### Tuning TiIrO4 (Cmmm) to a target uniaxial stress by way of the strain along [001] under uniaxial stress

Target: a uniaxial stress of −4.37 GPa for TiIrO4 (Cmmm), within 0.80 GPa, to be reached by adjusting the strain along [001] under uniaxial stress. Runs use PBEsol in the unnamed plane-wave code. Possible settings: -2, -1, +1 and +2 % only.

Run one is at +2 % and gives 8.05 GPa. More stretching needs more tensile stress. With the current value too high, that points to +1 %, which gives 4.01 GPa. A straight line through the last two runs reaches the target at about −1.1 %. The nearest available setting is −1 %, which gives −3.95 GPa. This is within the tolerance, so the search ends.